### A search among crystals that contain zirconium for a given volume per atom

We search 9 crystals that contain zirconium for a volume per atom of 9.6 Å³. The tolerance is 0.7 Å³. Candidates are calculated one after the other with PBE in the unnamed plane-wave code.

Below, each candidate appears with its known mean atomic mass.

<table>
<tr><th>candidate</th><th>structure</th><th>mean atomic mass (u)</th></tr>
<tr><td>Zr2TaGe2</td><td>P4/mmm</td><td>101.73</td></tr>
<tr><td>Zr2PdS3</td><td>P4/mmm</td><td>64.17</td></tr>
<tr><td>Zr2Ti3N5</td><td>I4/mmm</td><td>39.61</td></tr>
<tr><td>ZrSnTe3</td><td>cubic perovskite</td><td>118.55</td></tr>
<tr><td>Zr2BeS4</td><td>Pm</td><td>45.67</td></tr>
<tr><td>ZrC4</td><td>I4/mmm</td><td>27.85</td></tr>
<tr><td>ZrHfS3</td><td>cubic perovskite</td><td>73.18</td></tr>
<tr><td>Zr3B5</td><td>Pm-3m</td><td>40.97</td></tr>
<tr><td>Zr4Al2C</td><td>I4/mmm</td><td>61.55</td></tr>
</table>

Among crystals that contain zirconium, those with a higher mean atomic mass mostly have a larger volume per atom, according to earlier results. The search uses this trend.

First, Zr2Ti3N5: the volume per atom is 10.7 Å³. Since the value is too high, we try ZrC4. Its mean atomic mass of 27.85 u is lower. The result is 9.3 Å³. The tolerance is met. The search is complete after two runs.